### Finding the share of Sb replaced by As that gives Al2SbP (P-4m2) a set mean nearest-neighbour distance

Task: find the share of Sb replaced by As at which the mean nearest-neighbour distance of Al2SbP (P-4m2) reaches 2.462 Å within 0.004 Å, using PBE calculations in VASP 6.6.1. Runs are possible only at 0, 33.3, 66.7 and 100 %.

The run at 0 % comes out at 2.494 Å.

Since the first run, at an end setting, already gave a value that is too high, only one side is left. Next: 66.7 %, giving 2.438 Å.

The last two runs, joined by a straight line, point to about 38 %. At 33.3 %, the closest available, the result is 2.463 Å.

This is within the tolerance of the target, so the search ends.